This search looks for the biaxial strain in the (001) plane at which the mean nearest-neighbour distance of KLaHfSnO6 (P4mm) comes to 2.2269 Å, within 0.0020 Å, using MACE-MPA-0 in MACE. The available runs cover 0, +1.2, +2.4 and +3.6 % and no other settings.

A first run at 0 % returns 2.2065 Å.
The value so far is too low. Since stretching a crystal usually moves its atoms apart, the search moves to +2.4 %, which gives 2.2279 Å.
The run at +2.4 % gives 2.2279 Å, which meets the target of 2.2269 Å. The search takes two runs.
Between the runs, exactly 2.2269 Å corresponds to about +2.29 % by interpolation.